K5AuI2O2 (Pbam): finding the pressure that gives a chosen band gap

We seek the pressure at which the band gap of K5AuI2O2 (Pbam) comes to 2.186 eV, within 0.020 eV. Each run is a calculation with PBEsol in VASP. Runs are possible at 0, 1, 2 and 4 GPa and at no other setting.

At 0 GPa, the calculation yields 2.053 eV. With the first run at the edge of the range and its value too low, one side of the range is closed. The next run is at 2 GPa. Its value is 2.310 eV.

A straight line through the last two runs reaches the target at about 1.0 GPa. The nearest available setting is 1 GPa, and it gives 2.193 eV. The result falls within the tolerance around the target. The search is complete after three runs.